### Which biaxial strain in the (11-20) plane gives the wanted density for AlBN2 (R3m)

For AlBN2 (R3m), I need the biaxial strain in the (11-20) plane that brings the density to 3.35 g/cm³, within 0.01 g/cm³. The runs use PBE in SIESTA. The available settings are -3, -2, -1 and 0 %, and nothing in between.

I begin with 0 % and get 3.26 g/cm³. I need to correct a value that is too low. Given that stretching a crystal usually lowers its density, the setting to try is -1 %. It yields 3.31 g/cm³. Drawing a straight line through the last two results, I expect the target at about -1.8 %. At -2 %, the nearest setting, the result is 3.35 g/cm³. That meets the target of 3.35 g/cm³, and I end the search.